At what strain along [0001] under uniaxial stress does the minimum direct gap of Ga2AsP (R3m) reach 0.72 eV, within 0.01 eV? Calculations with PBE in VASP 6.6.1 answer this question. Runs are possible at 0, +0.8, +1.6 and +2.4 % and at no other setting.

The search starts at +2.4 %, where the value is 0.52 eV. The opening run sat at one end of the range of settings. Its value is too low. This leaves only the settings on one side. The search continues with +1.6 %, which yields 0.59 eV. By a linear estimate, the target lies at about +0.11 %. The closest setting we can use is 0 %, which gives 0.72 eV. This meets the target of 0.72 eV within the tolerance. The search stops after three runs.